# Finding the biaxial strain in the (010) plane that sets the volume per atom of Na6LiAgS4 (C2/m)

Task: find the biaxial strain in the (010) plane at which Na6LiAgS4 (C2/m) has a volume per atom of 23.235 Å³, within 0.050 Å³. The runs use PBEsol in VASP. The available settings are -2, -1, 0, +1 and +2 %, and no others.

At 0 %, the first run gives 22.776 Å³. So far the value is too low. Since stretching a crystal usually gives it more volume, we move to +1 %. The result is 23.017 Å³. From the last two runs, a straight line puts the target at about +1.9 %. The nearest setting is +2 %. There we get 23.263 Å³. This meets the target 23.235 Å³. No further runs are needed.